Which of 14 sheets that contain titanium has a band gap of 1.119 eV, within 0.040 eV? The band gap was calculated for one candidate at a time with PBE+D3(BJ) in VASP. The table below gives, for each candidate, the mean nearest-neighbour distance obtained in earlier calculations.

```json
[
  {"candidate": "Hf3TiS8", "form": "3 layers", "mean nearest-neighbour distance (Å)": 2.48},
  {"candidate": "Ti3SnS8", "form": "2 layers", "mean nearest-neighbour distance (Å)": 2.44},
  {"candidate": "ZrTiTeSe3", "form": "single layer", "mean nearest-neighbour distance (Å)": 2.62},
  {"candidate": "TiPI", "form": "single layer", "mean nearest-neighbour distance (Å)": 2.57},
  {"candidate": "ZrTiS6", "form": "2 layers", "mean nearest-neighbour distance (Å)": 2.29},
  {"candidate": "TiSnF8", "form": "2 layers", "mean nearest-neighbour distance (Å)": 1.89},
  {"candidate": "TiTeS", "form": "3 layers", "mean nearest-neighbour distance (Å)": 2.52},
  {"candidate": "ZrTiSn2S8", "form": "single layer", "mean nearest-neighbour distance (Å)": 2.48},
  {"candidate": "ZrHf2TiS8", "form": "single layer", "mean nearest-neighbour distance (Å)": 2.50},
  {"candidate": "ZrHf2TiBr4N4", "form": "2 layers", "mean nearest-neighbour distance (Å)": 2.27},
  {"candidate": "TiSnSe4", "form": "2 layers", "mean nearest-neighbour distance (Å)": 2.59},
  {"candidate": "Zr2TiSe3S3", "form": "2 layers", "mean nearest-neighbour distance (Å)": 2.51},
  {"candidate": "TiCl3", "form": "2 layers", "mean nearest-neighbour distance (Å)": 2.41},
  {"candidate": "TiTaTe2S2", "form": "2 layers", "mean nearest-neighbour distance (Å)": 2.55}
]
```

For sheets that contain titanium, earlier results indicate that the band gap is mostly smaller where the mean nearest-neighbour distance is larger. The choice of candidates follows this tendency.

A first calculation on Hf3TiS8 yields 0.593 eV. To raise the result, a candidate with a smaller mean nearest-neighbour distance is needed. TiCl3, at 2.41 Å, gives 0.000 eV. Against the rule of thumb, TiCl3 takes the result further from the target. This indicates that the mean nearest-neighbour distance does not account for everything, and the search is continued. The next candidate is ZrHf2TiBr4N4, selected for its smaller mean nearest-neighbour distance of 2.27 Å, since the previous value was too low. Its result is 1.109 eV. Since the value is within the tolerance, this crystal is identified as the one sought, and no further candidates need to be examined.